For Bi2S2O (P4/nmm), the pressure is to be found at which the mean nearest-neighbour distance comes to 2.501 Å, with a tolerance of 0.001 Å. The runs are done with CHGNet 0.3.0+D3(BJ) in the chgnet package. Runs may be carried out at 0, 2, 4 and 8 GPa, and at no other settings.

A first run at 8 GPa gives 2.484 Å. Because pressure usually brings the atoms closer together, a value that is too low indicates on which side the next setting should lie. The setting 4 GPa was taken and yielded 2.496 Å. The linear estimate from the last two runs is about 2.3 GPa. At 2 GPa, the closest setting available, 2.501 Å is obtained. Since the tolerance is satisfied, the search stops at this point, after three runs.